The aim was to find the share of S replaced by Te at which the lattice parameter b of Ta2PdSe3S3 (single layer) reached 19.5948 Å, within 0.0500 Å. This was determined by calculations with PBE in SIESTA. The calculations were restricted to 0, 33.3, 66.7 and 100 %, and no other settings were available.

The first run, at 0 %, gave 18.8626 Å. Because the opening run sat at an extreme of the range and its result fell short of the target, the search continued from the one side left open. Setting 33.3 % was tried next and yielded 19.2668 Å. From a linear estimate based on the last two runs, the target was expected at about 60 %. The next run, at 66.7 %, gave 19.5886 Å. The value was within the tolerance, so the search concluded after three runs.